Which of these 9 crystals that contain phosphorus has a Young's modulus of 114 GPa, to within 10 GPa? To find out, we calculate the Young's modulus for one candidate at a time, using r2SCAN+rVV10 in the unnamed plane-wave code.

The following table gives one value per candidate: its mean nearest-neighbour distance, as found in earlier calculations.

| candidate | mean nearest-neighbour distance (Å) |
|---|---|
| Al3In3Bi3AsP2 (Cm) | 2.5183 |
| AlInBiP (R3m) | 2.5038 |
| MgSiP2 (I-42d) | 2.3218 |
| Ga2In3P5 (I-4m2) | 2.4443 |
| BP (R3m) | 1.8489 |
| GaAlP2 (P-4m2) | 2.3617 |
| RuP2 (Pnnm) | 2.2731 |
| MgSiAsP (I2_12_12_1) | 2.3542 |
| BP (zinc blende) | 1.9619 |

Earlier calculations on crystals that contain phosphorus show a trend that guides our choice: crystals of this kind with a larger mean nearest-neighbour distance mostly have a lower Young's modulus. The first candidate is Al3In3Bi3AsP2. Its Young's modulus comes out as 69 GPa. Since the value is too low, a crystal with a smaller mean nearest-neighbour distance is chosen next. This is Ga2In3P5, with 2.4443 Å, and it gives 104 GPa. That is within the tolerance, which means we have found the crystal we wanted.